# LaSb (rock salt): finding the biaxial strain in the (001) plane that gives a target mean nearest-neighbour distance

The aim was a mean nearest-neighbour distance of 3.189 Å for LaSb (rock salt), within 0.007 Å, by varying the biaxial strain in the (001) plane. Calculations used PET-OMat-S in UPET. Only -3, -2, -1 and 0 % are available as settings for the runs.

A first calculation at -2 % yields 3.209 Å.

It is known that stretching a crystal usually moves its atoms apart. The result so far was too high, so the next setting was -3 %. This gave 3.176 Å. -3 % and -2 % are adjacent settings, and the target of 3.189 Å falls between their results. Neither result lies within the tolerance. The search therefore ends without a match. The nearest result is 3.176 Å, from -3 %. By linear interpolation, the target would be reached near -2.6 %.